To find a crystal with an elastic constant C12 of 197.8 GPa (tolerance 6.0 GPa) among 10 crystals with the bcc structure, we calculated candidates individually with LDA in GPAW 26.7.0.

Below, the candidates are listed together with their mean nearest-neighbour distance, taken from earlier calculations.

```
candidate  mean nearest-neighbour distance (Å)
V                                        2.539
Ag                                       2.754
Mo                                       2.690
Cr                                       2.416
Nb                                       2.808
Li                                       2.920
Ti                                       2.740
Au                                       2.799
Tl                                       3.274
W                                        2.712
```

Among crystals with the bcc structure, a larger mean nearest-neighbour distance has mostly gone with a lower elastic constant C12 in earlier results. The search was guided by this relation.

Starting with W, we obtain an elastic constant C12 of 220.8 GPa. Being too high, the value calls for a larger mean nearest-neighbour distance. For Au, with 2.799 Å, the result is 195.6 GPa. Since its value matches the target of 197.8 GPa within the tolerance, this crystal is the one that was looked for.